Which of 12 films that contain oxygen has an ionisation energy of 4.526 eV, within 0.100 eV? To answer this, the ionisation energy is computed for each candidate in turn, with PBEsol in Quantum ESPRESSO. The mean nearest-neighbour distance of each candidate, known from earlier calculations, is listed in the following table.

```
candidate      crystal structure    film  mean nearest-neighbour distance (Å)
YNbO4(010)                  C2/c   5.5 Å                                1.905
ZnSnO3(0001)                 R-3   4.7 Å                                1.928
Ag2O(111)                  Pn-3m   8.2 Å                                2.050
CdSnO3(001)                 C2/m   7.0 Å                                2.046
GeSnO4(001)               P2_1/c   7.4 Å                                1.884
NaScO2(11-20)               R-3m   9.4 Å                                2.103
TaNbO5(100)               Pmn2_1   5.8 Å                                1.865
KY2AgO4(010)                C2/m   3.4 Å                                2.139
GaInO3(100)                 C2/m  12.7 Å                                1.908
LiYO2(010)                P2_1/c  12.2 Å                                1.963
SiO2(0001)                P3_121   9.1 Å                                1.593
PbSO3(010)                P2_1/m  10.6 Å                                1.726
```

The choice was guided by a trend found in earlier results for films that contain oxygen: where the mean nearest-neighbour distance is larger, the ionisation energy is mostly lower.

YNbO4(010) is calculated first and gives 7.115 eV. The value exceeds the target. The next candidate therefore has a larger mean nearest-neighbour distance: KY2AgO4(010), at 2.139 Å, which gives 3.839 eV. A linear estimate based on the two most recent results suggests a mean nearest-neighbour distance near 2.090 Å. Calculated next is NaScO2(11-20), the nearest remaining at 2.103 Å, giving 4.577 eV. NaScO2(11-20) yields 4.577 eV, which satisfies the target of 4.526 eV, and the search ends after three runs.